For Y3ScCu4 (Im-3m), we look for the biaxial strain in the (001) plane that gives a volume per atom of 19.2 Å³ (within 0.1 Å³). Calculations with r2SCAN in the unnamed plane-wave code will tell us. The available settings are -3, -1.5, 0, +1.5 and +3 %. No values in between can be computed here.

First try: 0 %. This gives 19.8 Å³.

Physics tells us that stretching a crystal usually gives it more volume. The value is too high, so we step to -1.5 %. The result is 19.5 Å³.

A linear estimate gives about -3.0 %. We pick -3 %, the closest available setting. The run gives 19.2 Å³.

That is within the tolerance, so the search ends.

Below, each run appears once, in the order in which it was made.

| strain (%) | volume per atom (Å³) |
|---|---|
| 0 | 19.8 |
| -1.5 | 19.5 |
| -3 | 19.2 |